Search over biaxial strain in the (0001) plane for AlSb (wurtzite). Target volume per atom: 28.36 Å³ ± 0.05 Å³. Method MACE-MPA-0+D3(BJ), program MACE 0.3.16. The available settings are -1.5, -0.75, 0, +0.75 and +1.5 %, and no others can be run.

First run at +1.5 % gives 29.48 Å³. Current result: too high. Because stretching a crystal usually gives it more volume, +0.75 % is the setting to try next. The run gives 29.20 Å³. A straight line through the last two runs reaches the target near -1.50 %. Nearest available setting -1.5 % gives 28.39 Å³. Close enough to the target of 28.36 Å³. Search finished.